Searching crystals that contain silicon for a target longitudinal speed of sound

We search 15 crystals that contain silicon for a longitudinal speed of sound of 6.44 km/s within 0.10 km/s, running MACE-MPA-0 in MACE for one candidate after another.

For each candidate, the volume per atom is already known from previous calculations:

```
candidate                  volume per atom (Å³)
MgZn3Si4N8 (P1)                           10.69
TiSiSnO6 (P1)                             16.82
Pd2SiGe (Pmc2_1)                          15.52
V6NiSi (Pm-3)                             12.64
Fe2Co6NiSi3 (I4/mmm)                      10.96
NiPdPt2Si2 (P-4m2)                        14.92
BaSiO3 (cubic perovskite)                 11.36
LuNbSiGeO8 (I-4m2)                        11.60
Ti3V3Si2Ge (P-62m)                        14.63
SrHfRu2Si2 (P4mm)                         20.24
CoPd2PtSi4 (Pm)                           14.11
CoPdSi2 (Pmc2_1)                          13.13
SiGe2SnO8 (P-1)                            9.94
SiGe4Sn3C2 (Cm)                           20.88
ZrSi4Ge4C (Imm2)                          20.15
```

Previous results for crystals that contain silicon show volume per atom and longitudinal speed of sound moving in opposite directions in most cases, with a larger volume per atom usually paired with a lower longitudinal speed of sound. This guides the selection.

First, MgZn3Si4N8 is calculated, giving a longitudinal speed of sound of 8.74 km/s.

Above the target, so the search turns to a larger volume per atom. TiSiSnO6, at 16.82 Å³, yields 3.61 km/s.

A linear estimate from the last two results points to a volume per atom near 13.44 Å³. The closest remaining candidate is CoPdSi2, at 13.13 Å³, with a result of 6.02 km/s.

A straight line through the last two results puts the target at a volume per atom of about 12.49 Å³. Of the remaining candidates, V6NiSi comes nearest (12.64 Å³) and gives 6.40 km/s.

This crystal meets the target of 6.44 km/s within tolerance, so the search stops.